Finding a crystal with a chosen bulk modulus among crystals that contain copper

The aim is to find which of 10 crystals that contain copper has a bulk modulus of 137.62 GPa, to within 3.00 GPa. The bulk modulus is calculated with EAM in LAMMPS 22 Jul 2025, one candidate at a time.

Previous calculations give the mean nearest-neighbour distance for each of the candidates. These values are set out in the table that follows.

```
candidate  structure  mean nearest-neighbour distance (Å)
ZrCu6W          Pmm2                                 2.54
Co2NiCu       P4/mmm                                 2.51
Cu8Pt         I4/mmm                                 2.52
NiCu7           Cmmm                                 2.54
NiCu2Ag         P4mm                                 2.57
Co2Ni3Cu        C2/m                                 2.49
Fe3Cu5          Pmm2                                 2.52
CoCu        I4_1/amd                                 2.52
Ni5Cu3          R-3m                                 2.51
Cu4AgPt           Cm                                 2.57
```

Among crystals that contain copper, a larger mean nearest-neighbour distance has mostly gone with a lower bulk modulus in earlier results, and the choice of candidates is guided by this.

The search starts with ZrCu6W, which gives 101.03 GPa. That falls short, so the next candidate is Co2NiCu, with a smaller mean nearest-neighbour distance of 2.51 Å. The calculation gives 168.25 GPa. The result is above the target, which points to a crystal with a larger mean nearest-neighbour distance. Fe3Cu5, whose mean nearest-neighbour distance is 2.52 Å, gives 136.01 GPa. The crystal sought has therefore been found, after three runs.